Target: a strain normal to the plane of 0.67 % (tolerance 0.10 %) for TaMo2N3 (P-3m1), to be reached by adjusting the biaxial strain in the (10-10) plane. Method PBEsol, code unnamed. Runs are possible at -1.5, -0.75, +0.75 and +1.5 % only.

A first calculation at +0.75 % yields −0.61 %. The result so far is too low, and a crystal that is stretched in a plane usually gets thinner across it. This points to −0.75 %. Result: 0.65 %. That meets the target of 0.67 %. Search complete.